At which pressure does the lattice parameter a of CsVMo2O8 (P-3m1) come to 5.5939 Å, to within 0.0070 Å? This is answered here by PBEsol calculations using Quantum ESPRESSO. Calculations are available only at the settings 0, 2, 4 and 8 GPa.

A first calculation is made at 0 GPa, with the result 5.6652 Å.

A value that is too high has been obtained up to this point. Given that pressure usually shortens the lattice parameters, the next run is made at 2 GPa. The result is 5.6298 Å.

The last two runs, joined by a straight line, put the target at roughly 4.0 GPa. The run is made at 4 GPa, the nearest available setting, and gives 5.5962 Å.

The tolerance is met, and no further runs are needed. In all, three runs were made.